## The substitution energy of point defects in crystals that contain tin and how to select by it

Consider 12 point defects in crystals that contain tin. Using r2SCAN in VASP 6.6.1, we calculate the substitution energy candidate by candidate until one reaches 3.12 eV within 0.20 eV.

The table below lists, for each candidate, the distance to the site's neighbours obtained in earlier calculations.

```
candidate    crystal structure                      defect  mean distance to neighbours (Å)
MgSn2Se2S                P-3m1   N-doped, cell of 24 atoms                            2.791
SnSiO4                    Cmmm  Bi-doped, cell of 24 atoms                            2.163
SnSb                 rock salt  As-doped, cell of 32 atoms                            3.009
Ge3Sn3TeSe5               P3m1  Pb-doped, cell of 36 atoms                            3.183
Si3Sn                    P-4m2  Al-doped, cell of 32 atoms                            2.443
MgCuSn            half-Heusler  Al-doped, cell of 24 atoms                            2.588
Si7SnC8                  F-43m  Sb-doped, cell of 32 atoms                            2.103
Sn                     diamond  Te-doped, cell of 32 atoms                            3.006
Zn4GeSnO8                F-43m  Sb-doped, cell of 28 atoms                            2.241
HfSn3S8                   R-3m  Bi-doped, cell of 24 atoms                            2.720
BeAg2SnS4                  I-4  Ge-doped, cell of 32 atoms                            2.245
Si7Sn                     Amm2  Bi-doped, cell of 32 atoms                            2.629
```

Earlier results for point defects in crystals that contain tin show that distance to the site's neighbours and substitution energy mostly move in opposite directions, so that a larger distance to the site's neighbours tends to go with a smaller value of substitution energy. We use this to guide the choice among the candidates. The first candidate is N-doped MgSn2Se2S, and its substitution energy comes out as 2.42 eV. The value lies below the target, so the next candidate should have a smaller distance to the site's neighbours. We take Bi-doped Si7Sn, with 2.629 Å, and obtain 1.11 eV. Contrary to our rule of thumb, Bi-doped Si7Sn takes us further from the target. Clearly the distance to the site's neighbours does not decide everything, and the search goes on. We are below the target and therefore move to a smaller distance to the site's neighbours. For Sb-doped Si7SnC8, at 2.103 Å, we find 4.02 eV. The straight line through the two latest results meets the target at a distance to the site's neighbours of about 2.266 Å. Among the remaining crystals Ge-doped BeAg2SnS4, with 2.245 Å, is closest, and its result is 0.14 eV. If the last two results are joined by a straight line, the target falls at a distance to the site's neighbours of about 2.136 Å. The remaining candidate closest to this is Bi-doped SnSiO4, with 2.163 Å, and we find 3.98 eV. Joining the last two results by a straight line, we expect the target near a distance to the site's neighbours of 2.181 Å. The closest remaining candidate is Sb-doped Zn4GeSnO8, at 2.241 Å, which yields 3.00 eV. The result meets the condition, so this is the crystal sought, found after six runs.